## Selecting among crystals that contain nitrogen by net spin moment per atom

Out of 12 crystals that contain nitrogen, one with a net spin moment per atom of 1.2 μB is wanted, within 0.1 μB. The net spin moment per atom of each candidate is calculated separately, with WC in GPAW. Before these calculations, the structures were relaxed with PBEsol.

The following table gives the density of states near the Fermi level of the candidates, based on earlier calculations.

| candidate | structure | DOS within 0.2 eV of the Fermi level (states/eV per atom) |
|---|---|---|
| HfCrAlN3 | I4mm | 0.171 |
| Ta2Nb2CrN5 | P-6m2 | 0.300 |
| CrMoN2 | R-3m | 0.628 |
| CrMoN2 | P4/mmm | 0.743 |
| VZn4N4 | P-43m | 0.370 |
| MnBeN2 | P6_3/mmc | 0.362 |
| ZrHfCrN3 | I4mm | 0.355 |
| Mg4VN4 | P-43m | 0.327 |
| TiCr3N4 | Pm-3m | 0.736 |
| HfCr2N3 | I4/mmm | 0.436 |
| TaVN2 | P4/mmm | 0.688 |
| Co4N | Pm-3m | 1.329 |

For crystals that contain nitrogen, earlier results indicate that the net spin moment per atom is mostly larger where the density of states near the Fermi level is higher. The choice of candidates follows this trend.

Starting with VZn4N4, the calculated net spin moment per atom is 0.1 μB. This is too low, so the next candidate has a higher density of states near the Fermi level: Co4N, whose density of states near the Fermi level is 1.329 states/eV per atom. It gives 1.2 μB. With this result, the search for a crystal near 1.2 μB is complete.